The question is at which biaxial strain in the (001) plane the volume per atom of LiBe2SiGe (P4/nmm) reaches 13.39 Å³, within 0.02 Å³. Calculations with LDA in VASP answer it. Runs can be carried out at -1.5, -1, -0.5 and 0 % and at no other settings.

We begin with a run at 0 %. This gives 13.51 Å³.
The current value is too high. From physics, stretching a crystal usually gives it more volume. The search therefore moves to -1 %. This run gives 13.28 Å³.
By a linear estimate, the target lies at about -0.52 %. We take the nearest available setting, -0.5 %. The result is 13.40 Å³.
This value is close enough to 13.39 Å³. The search ends after three runs.